# Choosing the biaxial strain in the (001) plane for a desired mean nearest-neighbour distance in NaLiCl2 (P4/mmm)

This section determines the biaxial strain in the (001) plane for which NaLiCl2 (P4/mmm) attains a mean nearest-neighbour distance of 2.667 Å, to within 0.006 Å, using WC calculations in Quantum ESPRESSO. The calculations are possible at the settings -4.5, -3, -1.5 and 0 % and at no others.

At -3 %, the first run gives a value of 2.624 Å. So far the value is too low. Since stretching a crystal usually moves its atoms apart, the next setting should lie on the side that corrects this, and 0 % was chosen. It gave 2.703 Å. Drawing a straight line through the last two runs places the target near -1.4 %. The closest setting that can be used is -1.5 %, and there the result is 2.665 Å. This is close enough to the target to end the search, which took three runs in total.